### Search over biaxial strain in the (0001) plane for a target mean nearest-neighbour distance in Hf5Ga3 (P6_3/mcm)

This search looks for the biaxial strain in the (0001) plane that brings the mean nearest-neighbour distance of Hf5Ga3 (P6_3/mcm) to 2.7020 Å within 0.0050 Å. All runs use PBEsol in VASP 6.6.1. The available settings were limited to -2.4, -1.2, 0, +1.2 and +2.4 %.

The first run, at 0 %, gives 2.7392 Å.

The value so far is too high. Since stretching a crystal usually moves its atoms apart, the next setting is -2.4 %, which gives 2.6922 Å.

The runs at -2.4 % and 0 % lie on either side of the target, so -1.2 % is chosen next. The result is 2.7162 Å.

Between -2.4 % and -1.2 %, two neighbouring settings, the result passes through 2.7020 Å, but neither one lies within the tolerance. The nearest result is 2.6922 Å for -2.4 %. A straight line between them would reach the target at roughly -1.9 %.